# Finding the strain along [010] under uniaxial stress that gives W3MoO12 (Pmm2) a target transverse strain

At which strain along [010] under uniaxial stress does the transverse strain of W3MoO12 (Pmm2) reach 1.17 %, within 0.10 %? Calculations with PBEsol in the unnamed plane-wave code answer this. Calculations are available only at the following settings: -3, -1.5, +1.5 and +3 %.

We start at -1.5 % and obtain 0.55 %. The value so far is too low. Since a crystal that is stretched in one direction usually shrinks across it, the next run moves to -3 %, which gives 1.11 %. This lies within the tolerance of the target, so the search ends after two runs.